## Looking through crystals that contain hafnium for the right density

The task here is to pick out, from 11 crystals that contain hafnium, one with a density of 7.60 g/cm³ to within 0.20 g/cm³. The density is calculated one crystal after another, using PET-OMat-S in UPET. Known mean atomic mass for all candidates:

```
candidate           mean atomic mass (u)
Hf2NbVO8 (I-4)                        52
HfNbN (P4/nmm)                        95
Ba2ZrHfO6 (Fm-3m)                     64
Hf3SnO8 (I-42m)                       65
HfCoIrSi2 (Cmme)                      97
HfRu3 (Cu3Au type)                   120
Hf2SiGeO8 (Cmm2)                      49
Hf4NbCrN6 (P-3m1)                     79
Hf5GeN8 (R-3m)                        77
HfNiN2 (I4_1/amd)                     66
Hf6AlSn (Pm-3)                       152
```

Earlier results for crystals that contain hafnium show that those with a higher mean atomic mass mostly have a higher density as well. That guides which candidate to try. The first run is for Hf6AlSn: 11.89 g/cm³. The result is above the target, so the next candidate should have a lower mean atomic mass. Hf4NbCrN6 has 79 u and comes out at 11.81 g/cm³. Too high. Going to a lower mean atomic mass, I picked Hf2SiGeO8 (49 u), which gives 7.55 g/cm³. This result fits, so this crystal is the answer and the search ends.